For 14 hydrogen vacancies, the defect formation energy is computed candidate by candidate with SevenNet-0 in SevenNet until one reaches 2.0 eV within 0.1 eV.

The outward shift of the neighbours of the candidates, known from previous calculations, is listed below.

| candidate | crystal structure | defect | mean outward shift of neighbours (Å) |
|---|---|---|---|
| ScHO2 | Pnma | H vacancy, cell of 31 atoms | 0.16 |
| Sr2AsH | P4/mmm | H vacancy, cell of 31 atoms | 0.13 |
| Ca2AsH | P4/mmm | H vacancy, cell of 31 atoms | 0.15 |
| Ba3CaH8 | Pm-3m | H vacancy, cell of 47 atoms | -0.02 |
| AgHF2 | R-3m | H vacancy, cell of 31 atoms | 0.47 |
| InBiH6 | P4/mmm | H vacancy (next to 2 In), cell of 31 atoms | 0.03 |
| PbHCl | P6_3/mmc | H vacancy, cell of 23 atoms | 0.16 |
| H4NF | P6_3mc | H vacancy (site 1 of 2), cell of 35 atoms | 0.56 |
| BaLiH3 | cubic perovskite | H vacancy, cell of 39 atoms | 0.16 |
| TiNbH4 | R-3m | H vacancy (4-fold site), cell of 23 atoms | -0.07 |
| Si3H | – | H vacancy, sheet, cell of 31 atoms | -0.06 |
| Sr2MgH6 | P-3m1 | H vacancy, cell of 26 atoms | 0.18 |
| ZrHfH4 | Imma | H vacancy (next to 6 H, 3 Hf and 1 Zr), cell of 23 atoms | 0.01 |
| LiHS | Pmc2_1 | H vacancy (site 1 of 2), cell of 23 atoms | 0.43 |

For hydrogen vacancies, a higher defect formation energy is mostly found together with a larger outward shift of the neighbours, according to earlier results. Candidates are chosen accordingly. Initial candidate: the H vacancy in Sr2AsH, with 0.8 eV. The value falls short of the target. The H vacancy in LiHS, whose outward shift of the neighbours is larger at 0.43 Å, is calculated next. It gives 1.2 eV. The result is too low. Next is a crystal with a larger outward shift of the neighbours: the H vacancy in H4NF, with 0.56 Å. It gives 3.0 eV. From a linear fit to the last two results, the target corresponds to an outward shift of the neighbours near 0.49 Å. The H vacancy in AgHF2, at 0.47 Å, is calculated next: 2.0 eV. With this result, the crystal matching the target of 2.0 eV is found.